The task is to find the biaxial strain in the (0001) plane at which AlGaSbAs (R3m) has a mean nearest-neighbour distance of 2.547 Å, within 0.002 Å. The runs use PET-OMat-S in UPET. The set of possible settings is fixed. It consists of -2, -1, 0, +1 and +2 %.

At -1 %, the first run gives 2.538 Å.

Because stretching a crystal usually moves its atoms apart and the current value is too low, the next setting to try is 0 %. This yields 2.546 Å.

The target was 2.547 Å. This result is within the tolerance, so the search ends.